The strain along [0001] under uniaxial stress giving Cd4TeSe3 (P3m1) a transverse strain of -0.90 % (within 0.10 %) is sought. Each run uses PBEsol in the unnamed plane-wave code. Runs are available only at -3, -1.5, +1.5 and +3 %.

The first calculation, at -3 %, gives 0.98 %. The result is too high, and a crystal that is stretched in one direction usually shrinks across it. That points to +1.5 %, which was run next and gives -0.47 %. From a linear fit to the last two runs, target near +2.8 %. Closest setting +3 % gives -0.92 %. That meets the tolerance. No further runs needed.

Run list, in order of execution:

| strain (%) | transverse strain (%) |
|---|---|
| -3 | 0.98 |
| 1.5 | -0.47 |
| 3 | -0.92 |